We want to find the share of Ba replaced by Ca at which the band gap of BaTiO3 (cubic perovskite) reaches 1.756 eV, within 0.007 eV. To answer this, we run calculations with PBE in Quantum ESPRESSO. Only the settings 0, 25, 50, 75 and 100 % are open to us for calculations.

The search starts at 100 %, where the result is 1.889 eV.

I start at one end of the range, and the result is too high. This leaves settings on one side only. With 75 %, the value becomes 1.846 eV.

A linear estimate from the last two points puts the target at about 23 %. The closest setting available is 25 %, and it yields 1.783 eV.

The last two runs suggest, by a straight line, that the target lies at about 4 %. We therefore run at 0 %, the closest available choice, and get 1.757 eV.

The search stops here, with four runs in total, because this value matches 1.756 eV closely enough.